Which of the 9 crystals of space group Amm2 that contain oxygen has a longitudinal speed of sound of 7.6 km/s, within 0.1 km/s, is found by calculating candidates in turn with rigid-ion Morse in LAMMPS. For each candidate, the volume per atom is already available from previous calculations:

```
candidate   volume per atom (Å³)
BaCaZr2O6                  14.44
BaSrZn2O4                  14.73
BaCaSn2O6                  13.50
MgGeSnO5                   11.81
BaSiO3                     13.36
Li8SiGeO8                   9.52
MgZnGe4O10                 10.70
Ba3SrSn2O8                 16.05
Ba3SrZr2O8                 16.76
```

The choice is guided by earlier results for crystals of space group Amm2 that contain oxygen: in these, a larger volume per atom mostly comes with a lower longitudinal speed of sound.

For MgGeSnO5, the first candidate, the calculated longitudinal speed of sound is 7.3 km/s.

Too low, so a smaller volume per atom is chosen: MgZnGe4O10, at 10.70 Å³. Result: 7.6 km/s.

The result is within the tolerance, so this is the crystal that was looked for.